For InSbAsP (Pmm2), the biaxial strain in the (010) plane is sought at which the strain normal to the plane equals 0.75 % to within 0.07 %. The runs use PBEsol in VASP. Calculations can be done at -1.5, -0.75, +0.75 and +1.5 % and at no other setting.

The first value, obtained at −0.75 %, is 0.31 %. It is known that a crystal that is stretched in a plane usually gets thinner across it. With the current value too low, the search continues at −1.5 %, which yields 0.72 %. This meets the target. The setting −1.5 % gives 0.72 %, reached in two runs.